**Selecting among crystals that contain copper a crystal with a chosen bulk modulus**

The task is to find, among 12 crystals that contain copper, a crystal whose bulk modulus is 65 GPa, allowing a deviation of 8 GPa. We calculate the candidates one after another with r2SCAN in the unnamed code.

The table below lists the volume per atom of each candidate, as known from earlier calculations.

| candidate | structure | volume per atom (Å³) |
|---|---|---|
| AlCuIr2 | P3m1 | 13.598 |
| CuRu3 | P-6m2 | 13.218 |
| LiCu2 | P6/mmm | 12.327 |
| ZnCdCu2O4 | P4/mmm | 10.458 |
| CuPdSn2 | P-3m1 | 19.328 |
| NaCu2 | cubic Laves | 15.175 |
| ZrTiCu | P4/nmm | 17.336 |
| InCuTe2 | I-42d | 30.318 |
| Al6CuPt2 | I4/mmm | 16.701 |
| Ti3Cu2Mo | P4/mmm | 14.809 |
| ZnCu2SiSe4 | I-4 | 21.131 |
| CdCu2SiTe4 | Aem2 | 28.314 |

To choose among the candidates, we can draw on earlier results for crystals that contain copper. In these, crystals with a larger volume per atom mostly have a lower bulk modulus. Our starting candidate is InCuTe2, whose bulk modulus is found to be 49 GPa. The result falls short of the target. Following the rule of thumb, we move to a smaller volume per atom and calculate CdCu2SiTe4, whose volume per atom is 28.314 Å³. The result is 49 GPa. Because this is too low, the next run is for ZnCu2SiSe4, a crystal with a smaller volume per atom (21.131 Å³). It yields 71 GPa. The value of 71 GPa for ZnCu2SiSe4 lies within the tolerance, so no further candidates need to be calculated. The search took three runs.